**Finding the biaxial strain in the (110) plane that gives GaN (zinc blende) a chosen volume per atom**

This example asks at which biaxial strain in the (110) plane the volume per atom of GaN (zinc blende) equals 11.37 Å³, to within 0.03 Å³. We answer it by calculations in the unnamed code with PBEsol+D3(BJ). Calculations are available only at the following settings: -1.2, 0, +1.2 and +2.4 %.

A first run at 0 % yields 11.19 Å³. The value so far is too low. Since stretching a crystal usually gives it more volume, the next setting should lie on the side this indicates, so we try +1.2 %. It gives 11.38 Å³. The result lies within the tolerance, so no further runs are needed. For exactly 11.37 Å³, interpolation between the runs gives about +1.14 %.